The question is at which share of Si replaced by Sn the distance to the site's neighbours of HfTiSi2Ge2 (F222) reaches 2.9044 Å, within 0.0050 Å. I answered it with PBE calculations in the unnamed code. The calculations can only be done at 0, 8.33, 12.5 and 25 %. Any answer has to come from that set.

The first setting tried is 8.33 %, which gives 2.8954 Å. That's too low, and from one run there's no telling which way to go, so the second run is at 12.5 %. It gives 2.9074 Å. That's within the tolerance, so the search is done. For exactly 2.9044 Å, interpolation between runs gives a setting of about 11.46 %.